Goal of this workflow: a band gap of 2.740 eV (within 0.020 eV) for H3SeC4 (P2_1/c), reached by adjusting the pressure. Each run is an HSE06+D3(BJ) calculation in the unnamed code. Only the following settings are available for runs: 0, 1.5, 3 and 6 GPa.

Running at 3 GPa first, we obtain 2.899 eV.

That is too high, and one run does not tell us which way to go, so we try 0 GPa next. It gives 3.155 eV.

Drawing a straight line through the last two points puts the target near 4.9 GPa. We run at 6 GPa, the closest setting we can use, and get 2.733 eV.

So 6 GPa is the setting we were looking for, with a value of 2.733 eV, found in three runs.